For a set of 12 crystals that contain yttrium, the task is to find one with a shear modulus of 105.23 GPa, within 3.00 GPa. Candidates are calculated one by one with PET-OMAD-S in UPET 0.3.1.

Earlier calculations provide the volume per atom of each candidate, as listed below.

```
candidate   structure  volume per atom (Å³)
Y3Sc2GaN6        P3m1                  12.4
YTlTeS           C2/m                  28.5
YAl2Ga3N6          Cm                  12.0
YIn2BN4        I4/mmm                  12.1
YSc3Pt4Sb4      P-43m                  21.5
Y6ScGaN8         C2/m                  13.3
YAlGaN3            Cm                  12.7
YCo2B2         I4/mmm                  11.4
K3LaY2Te6        C2/m                  35.4
YScAl4N6           Cm                  11.9
YRh3C           Pm-3m                  14.0
YSc3Ag4         Im-3m                  20.3
```

Among crystals that contain yttrium, a larger volume per atom has mostly come with a lower shear modulus in earlier results. The search used this to decide which candidate to try. For the first candidate, YSc3Pt4Sb4, the result is 55.21 GPa. Since the value is too low, the next candidate is YCo2B2, with a smaller volume per atom of 11.4 Å³. Its result is 106.66 GPa. This crystal is therefore the one the search was looking for.